The aim is to find the biaxial strain in the (001) plane at which the density of Ba2YCu3O7 (Pmmm) reaches 6.61 g/cm³, to within 0.01 g/cm³. This is determined from calculations with PBEsol in the unnamed plane-wave code. Runs can be carried out at -1, -0.5, 0, +0.5 and +1 %, and nowhere in between.

The search begins at 0 %, which gives 6.58 g/cm³.
At this stage the result is too low. It is known that stretching a crystal usually lowers its density, so the search moved to -1 %, which gave 6.66 g/cm³.
The last two runs, joined by a straight line, reach the target at approximately -0.38 %. The next run is therefore at -0.5 %, which gives 6.62 g/cm³.
The target is met at -0.5 %, where the value is 6.62 g/cm³. The search took three runs.

For reference, the runs are summarised here in the sequence in which they were made.

<table>
<tr><th>strain (%)</th><th>density (g/cm³)</th></tr>
<tr><td>0</td><td>6.58</td></tr>
<tr><td>-1</td><td>6.66</td></tr>
<tr><td>-0.5</td><td>6.62</td></tr>
</table>